This search determines the thickness of a film with (100) faces that gives TaVN2 (Imm2) a work function of 4.265 eV within 0.003 eV. Each run is a PBE calculation in Quantum ESPRESSO 7.5. The available settings are limited to 4.3, 5.8, 7.2 and 8.6 Å.

The first run, at 5.8 Å, gives 4.224 eV. Since the result is too low and the direction of change is unknown from one point, a run at 4.3 Å is added. It yields 3.984 eV. The previous step went in the wrong direction, so 7.2 Å is tried instead, with the result 4.265 eV. This run is within the tolerance. No further settings are tried.